## Selecting among crystals that contain gallium by elastic constant C11

Among 9 crystals that contain gallium, we look for one with an elastic constant C11 of 105.93 GPa, to within 8.00 GPa. Candidates are calculated one after another with PBEsol in SIESTA. Before the search, the volume per atom of each candidate is known from previous calculations, as listed below.

```
candidate     structure  volume per atom (Å³)
Li2AlGaGe2          R3m                 17.89
GaSb        zinc blende                 29.06
GaAs        zinc blende                 23.20
GaP         zinc blende                 20.53
AlGaIn2O6         P-6m2                 11.38
AlGa2Sb3          I-4m2                 29.27
KGa2In          Heusler                 23.79
GaBiO3         P6_3/mmc                 13.76
GaN            wurtzite                 11.51
```

Guide for the search: in earlier results for crystals that contain gallium, a larger volume per atom mostly came with a lower elastic constant C11.

We start with GaSb and obtain 78.94 GPa.

The value falls short of the target. A crystal with a smaller volume per atom is next, KGa2In with 23.79 Å³, and it gives 44.96 GPa.

Against the rule of thumb, KGa2In moved the value away from the target. The volume per atom alone does not decide the outcome. With the result below the target, I move to GaP, whose volume per atom of 20.53 Å³ is smaller. The calculation gives 135.03 GPa.

Linear estimate for the volume per atom: about 21.58 Å³. The nearest remaining candidate, GaAs at 23.20 Å³, gives 108.89 GPa.

The match is within the tolerance, so the search over crystals is complete.